Our aim was to identify, among 9 crystals of space group P4_2/mnm, a crystal with a Young's modulus of 223.74 GPa to within 10.00 GPa. Each candidate's Young's modulus was calculated in turn with MACE-MPA-0 in MACE.

Earlier calculations have already given the mean nearest-neighbour distance for every candidate, and these values are collected in the following table.

```
candidate  mean nearest-neighbour distance (Å)
K3PtO2                                   2.330
ZrO2                                     2.130
Cs3PtO2                                  2.473
CdBi2O6                                  2.172
Al2TeO6                                  1.914
HfO2                                     2.097
Ti2Sn3O10                                2.003
MgP2O6                                   1.743
TiO2                                     1.960
```

Among crystals of space group P4_2/mnm, a larger mean nearest-neighbour distance has generally gone together with a lower Young's modulus in earlier results, so the search was steered accordingly.

The first candidate was TiO2, whose Young's modulus came out as 264.76 GPa.

With the value above the target, we moved to Ti2Sn3O10, whose mean nearest-neighbour distance of 2.003 Å is larger, and found 228.73 GPa.

This is the crystal that was sought, so the search ended here after two runs.